The aim is to find, among 9 films with (11-20) faces, a crystal whose electron affinity is 3.832 eV within 0.060 eV. We calculate one candidate after another, using revPBE in GPAW. The geometries were not relaxed in this step, but earlier with PBEsol.

Earlier calculations provide the band gap of every candidate. We collect them in the following table.

| candidate | crystal structure | film | band gap (eV) |
|---|---|---|---|
| In3Sb2As(11-20) | P3m1 | 4.5 Å | 1.3 |
| Zn4SeS3(11-20) | P3m1 | 3.8 Å | 3.3 |
| Si2GeSn(11-20) | R3m | 8.2 Å, H-capped | 1.3 |
| Ga2AsP(11-20) | P3m1 | 5.9 Å | 1.0 |
| ZnSnTeC(11-20) | R3m | 7.6 Å | 0.5 |
| AlN(11-20) | wurtzite | 6.2 Å | 2.9 |
| CdZnS2(11-20) | P3m1 | 9.8 Å | 2.1 |
| MgZn2HgS4(11-20) | P3m1 | 9.8 Å | 2.0 |
| BN(11-20) | wurtzite | 7.6 Å | 4.0 |

For films with (11-20) faces, earlier results suggest that the electron affinity is mostly smaller where the band gap is larger. We let this guide the search.

Starting with BN(11-20), we get 2.471 eV.

The result is below the target, so we pick a crystal with a smaller band gap. MgZn2HgS4(11-20), at 2.0 eV, gives 3.904 eV.

The straight line through the last two results meets the target at a band gap of about 2.1 eV, so CdZnS2(11-20), with 2.1 eV, comes next. It gives 3.848 eV.

Its value matches the target of 3.832 eV within the tolerance, so this is the crystal the search was meant to find.